For SrCaTi2O6 (I-42m), we search for the biaxial strain in the (001) plane that gives an in-plane stress of 5.01 GPa within 0.50 GPa, using PBEsol in VASP. A run is possible at -1.6, -0.8, +0.8 and +1.6 %, and at no setting in between or beyond.

The first run, at +0.8 %, gives 2.48 GPa. The current value is too low, and more stretching needs more tensile stress. The search therefore continues with +1.6 %, where it finds 4.84 GPa. The target, 5.01 GPa, is reached within the tolerance, and the search stops.